**Worked exercise: searching crystals that contain tantalum for a given formation energy**

Calculations with PBE in CP2K, one candidate at a time, are used to find which of 10 crystals that contain tantalum has a formation energy of -2.245 eV/atom, within 0.100 eV/atom.

The mean atomic mass is already known for every candidate, as listed below.

```json
[
  {"candidate": "TaCu2Ru", "structure": "P4/mmm", "mean atomic mass (u)": 102.28},
  {"candidate": "K2TaNbO6", "structure": "P4/mmm", "mean atomic mass (u)": 44.80},
  {"candidate": "TaNbAl2O8", "structure": "I-4", "mean atomic mass (u)": 37.98},
  {"candidate": "TiTaCo2", "structure": "Pmm2", "mean atomic mass (u)": 86.67},
  {"candidate": "Ta3VMoC5", "structure": "R3m", "mean atomic mass (u)": 74.98},
  {"candidate": "TaAsP", "structure": "Cm", "mean atomic mass (u)": 95.62},
  {"candidate": "Li2TaNbGe2O10", "structure": "P2_1/m", "mean atomic mass (u)": 37.06},
  {"candidate": "Na3TaH6O7", "structure": "R3", "mean atomic mass (u)": 21.64},
  {"candidate": "Sr3Ta2SnO9", "structure": "P4/mmm", "mean atomic mass (u)": 59.16},
  {"candidate": "TaNbS5", "structure": "Pmn2_1", "mean atomic mass (u)": 62.02}
]
```

Among crystals that contain tantalum, a higher mean atomic mass mostly goes with a higher formation energy, according to earlier results. This helps us choose the next candidate.

The first candidate is TiTaCo2, and its formation energy comes out as -0.235 eV/atom.

This is too high, so we turn to a crystal with a lower mean atomic mass: Li2TaNbGe2O10, with 37.06 u. It gives -2.248 eV/atom.

This is the crystal we were looking for, so the search ends after two runs.